## Which of the crystals that contain aluminium has the wanted minimum direct gap

Which of 14 crystals that contain aluminium has a minimum direct gap of 1.63 eV, within 0.10 eV? Calculations in SIESTA 5.4.2 with WC answer this, one candidate after another.

The table below gives the mean nearest-neighbour distance for each candidate. These values come from earlier calculations.

\begin{tabular}{lr}
\hline
candidate & mean nearest-neighbour distance (Å) \\
\hline
Al2SiGeO7 (Cm) & 1.71 \\
AlGaIn2O6 (Cm) & 1.93 \\
AlN (zinc blende) & 1.90 \\
AlCuO2 (P6\_3/mmc) & 1.87 \\
LaAl2BiO6 (R32) & 2.02 \\
AlBiO3 (R-3c) & 2.01 \\
AlCuS2 (Pmn2\_1) & 2.23 \\
Al2GaSb3 (P3m1) & 2.67 \\
Sc2AlInN4 (P3m1) & 2.03 \\
Al3GaSe6 (R3) & 2.53 \\
Al5As3P2 (Imm2) & 2.41 \\
AlGa2Sb3 (I-4m2) & 2.67 \\
GaAlP2 (P-4m2) & 2.37 \\
Al3Ga2As4P (Imm2) & 2.45 \\
\hline
\end{tabular}

Within crystals that contain aluminium, crystals with a larger mean nearest-neighbour distance mostly show a smaller minimum direct gap. This comes from earlier results. It guides which candidate we try. The first candidate is Al3Ga2As4P. Its minimum direct gap comes out at 1.22 eV. The value is too low. We therefore choose a crystal with a smaller mean nearest-neighbour distance. That crystal is GaAlP2, with 2.37 Å. It gives 1.59 eV. This crystal meets the target within the tolerance. No further candidates are needed.